The task is to find the biaxial strain in the (001) plane at which SiGe3O8 (P2) has a mean nearest-neighbour distance of 1.8436 Å, to within 0.0005 Å. The calculations use PET-OMat-S in UPET. Only the following settings are available for runs: -1, -0.5, 0, +0.5 and +1 %.

We begin at 0 % and obtain 1.8410 Å. The value so far is too low. Since stretching a crystal usually moves its atoms apart, the next setting should be +1 %. The run at +1 % gives 1.8454 Å. From a straight line through the last two points we estimate +0.59 %. The closest setting available is +0.5 %, giving 1.8435 Å. This is within the tolerance, so +0.5 % is our answer, with a value of 1.8435 Å after three runs.